# On the strain along [010] under uniaxial stress required for a given volume per atom of Mg2CuO3 (Immm)

For Mg2CuO3 (Immm), the strain along [010] under uniaxial stress is sought at which the volume per atom comes to 9.686 Å³, within 0.004 Å³. Each run is a calculation with PBE in VASP 6.6.1. The set of settings at which calculations were possible is limited to -1.6, -0.8, 0, +0.8 and +1.6 %.

At 0 %, the initial run yields 9.633 Å³. The search has so far produced a value that is too low. As stretching a crystal usually gives it more volume, the next run is made at +1.6 %, which returns 9.688 Å³. This value meets the target of 9.686 Å³ within the tolerance, so no further runs are required.